## Search over strain along [11-20] under uniaxial stress for a chosen transverse strain of KScTeS (R3m)

The transverse strain of KScTeS (R3m) depends on the strain along [11-20] under uniaxial stress, and PBE runs in VASP are used to find where it reaches 0.371 %, within 0.040 %. The set of permitted settings is limited to -1.5, -0.75, +0.75 and +1.5 %.

The first run, at -0.75 %, gives 0.183 %.

The result is too low, and because a crystal that is stretched in one direction usually shrinks across it, the search moves to -1.5 %. This run gives 0.367 %.

With this result inside the tolerance, the workflow finishes after two runs.